# Solution: choosing among crystals of three elements by Debye temperature

Here the candidates are 11 crystals of three elements, and the target is a Debye temperature of 296.3 K within 20.0 K. We compute it with r2SCAN in the unnamed plane-wave code for one crystal at a time.

The table below lists the volume per atom for each candidate, taken from earlier calculations.

```
candidate           volume per atom (Å³)
VCo2Si2 (I4/mmm)                    12.1
ZrHfC2 (P4/mmm)                     12.8
TiSiO4 (F-43m)                      20.5
Pb4Se3S (Pm-3m)                     28.8
CuInS2 (P-4m2)                      21.2
Al5InAs6 (Pmm2)                     23.7
ZnHg2S3 (Imm2)                      23.6
ZrNbN (P3m1)                        14.9
Ga2MoO6 (P4_2/mnm)                  10.3
LaWO4 (Cmmm)                        14.4
Al4NiRu3 (Im-3m)                    12.9
```

Previous results for crystals of three elements indicate that the Debye temperature is mostly lower when the volume per atom is larger. That helps us choose among the candidates. Our first candidate, LaWO4, gives 363.1 K. That is too high, so the next candidate has a larger volume per atom: ZrNbN, with 14.9 Å³. It gives 514.9 K. This is a step in the wrong direction: ZrNbN moved away from the target even though the volume per atom suggested otherwise. We carry on. With the result above the target, ZnHg2S3 is selected next for its larger volume per atom of 23.6 Å³. This yields 202.7 K. From the last two results, a linear estimate gives a volume per atom of about 21.0 Å³. Among the crystals not yet calculated, CuInS2 is closest with 21.2 Å³. Its result is 288.8 K. This crystal matches the target of 296.3 K, and the search ends after four runs.